## C (R-3m): determination of the biaxial strain in the (0001) plane required for a specified in-plane stress

This memo sets out a search for the biaxial strain in the (0001) plane giving C (R-3m) an in-plane stress of 26.8 GPa within 3.0 GPa, using LDA calculations in VASP. For this study, calculations are possible at -2.4, -1.2, +1.2 and +2.4 % and at no other setting.

The first run, at +1.2 %, gives 14.4 GPa. The result stands too low, and more stretching needs more tensile stress. On that basis +2.4 % is chosen next and gives 27.1 GPa. That lies within tolerance, and no further runs are needed. By interpolation between the runs, the value would be exactly 26.8 GPa at roughly +2.37 %.